Search over strain along [001] under uniaxial stress for a target volume per atom in TiNiSi2 (P4/mmm)

The question is at which strain along [001] under uniaxial stress the volume per atom of TiNiSi2 (P4/mmm) reaches 12.569 Å³, within 0.005 Å³. Calculations with MACE-MPA-0 in MACE 0.3.16 answer it. Runs are available only at 0, +1, +2 and +3 %.

The first run, at 0 %, gives 12.536 Å³. So far the result is too low. Because stretching a crystal usually gives it more volume, the search moved to +2 %. That run gave 12.607 Å³.

The last two runs, joined by a straight line, point to about +0.9 %. The next run is at +1 %, the nearest setting. It gives 12.571 Å³. This is within the tolerance of the target, so the search stops.